Search for a target transverse speed of sound among crystals of space group R-3 that contain fluorine

For 10 crystals of space group R-3 that contain fluorine, the question is which one reaches a transverse speed of sound of 1.8 km/s within 0.1 km/s. One candidate after another is calculated with PET-OMAD-S, using UPET.

Each candidate's mean nearest-neighbour distance, from earlier calculations, appears in the table below.

```
candidate	mean nearest-neighbour distance (Å)
CdSnF6	2.0130
CdPtF6	1.9804
ZnPdF6	1.9367
AlGaF6	1.8246
MgPdF6	1.9266
GaInF6	1.9223
LiAsF6	1.8137
AlInF6	1.8482
LiPF6	1.6817
CdPdF6	1.9595
```

Earlier results for crystals of space group R-3 that contain fluorine show that those with a larger mean nearest-neighbour distance mostly have a lower transverse speed of sound, and this guides the choice.

The first candidate is LiPF6, with a calculated transverse speed of sound of 2.5 km/s.

Because the last result is too high, LiAsF6 is chosen next for its larger mean nearest-neighbour distance, 1.8137 Å. It yields 2.2 km/s.

A linear estimate puts the target at a mean nearest-neighbour distance of about 1.9897 Å. Of the remaining crystals, CdPtF6 is nearest, at 1.9804 Å, and it yields 1.5 km/s.

From a straight line through the two latest points, a mean nearest-neighbour distance of about 1.9090 Å is expected to meet the target. Next comes GaInF6, whose mean nearest-neighbour distance of 1.9223 Å is the closest available, with a result of 2.5 km/s.

Joining the last two results by a straight line gives a mean nearest-neighbour distance of roughly 1.9630 Å for the target. With a mean nearest-neighbour distance of 1.9595 Å, CdPdF6 is the closest of those left, and its result is 1.8 km/s.

The result matches the target of 1.8 km/s within the tolerance, so this is the crystal that was looked for.